### The in-plane stress of Sr2CrReO6 (Fm-3m) as a function of the biaxial strain in the (111) plane

This part of the report searches for the biaxial strain in the (111) plane that gives Sr2CrReO6 (Fm-3m) an in-plane stress of 5.917 GPa, within 0.600 GPa, based on calculations with CHGNet 0.3.0 in the chgnet package. Only the settings -3, -1.5, +1.5 and +3 % were available for the runs.

I started with a run at -1.5 %, which gives -3.212 GPa.
It is known that more stretching needs more tensile stress. As the current value was too low, this pointed towards +1.5 %, and that run returned 2.857 GPa.
According to a straight line through the last two points, the target lies at about +3.0 %. The nearest setting that can be used is +3 %, which gives 5.623 GPa.
That is within the tolerance, so this run concluded the search.